# Finding a crystal with a chosen band gap among crystals that contain cadmium

Aim: a crystal among 13 crystals that contain cadmium with a band gap of 1.431 eV, within 0.080 eV. Method: WC in Quantum ESPRESSO 7.5, one candidate at a time. I took the crystal structures from a previous relaxation with PBEsol.

I use the known mean atomic mass of each candidate, given in this table:

| candidate | mean atomic mass (u) |
|---|---|
| Mg2ZnCdS4 (Pm) | 44.33 |
| Cd7HgTe2S6 (P3m1) | 89.69 |
| CdAs2O6 (P-31m) | 39.81 |
| Cd3BiAs2P (P-6m2) | 103.86 |
| CdHg3S4 (P3m1) | 105.30 |
| MgCd2Te3 (P3m1) | 105.32 |
| Mg2Cd3TeS4 (I-4m2) | 64.17 |
| CdPb2SeS2 (P-3m1) | 111.65 |
| Cd2TeS (P3m1) | 96.12 |
| Ga2CdO4 (R3m) | 45.12 |
| Zn3Cd3TeS5 (P3m1) | 68.44 |
| Mg2ZnCdO4 (Pm) | 36.30 |
| Sr2InCdHg4 (R-3m) | 150.60 |

I guide the choice by a trend seen in earlier results for crystals that contain cadmium: those with a higher mean atomic mass mostly have a smaller band gap. For the first candidate, Mg2Cd3TeS4, the result is 0.815 eV. Since the result falls short of the target, I choose CdAs2O6, with a lower mean atomic mass of 39.81 u. It yields 2.082 eV. From a straight line through the previous two points, I expect the target at a mean atomic mass of roughly 52.33 u. I calculate Ga2CdO4 (45.12 u), the nearest one left, and obtain 1.429 eV. This crystal is the one I was looking for, so the search ends here.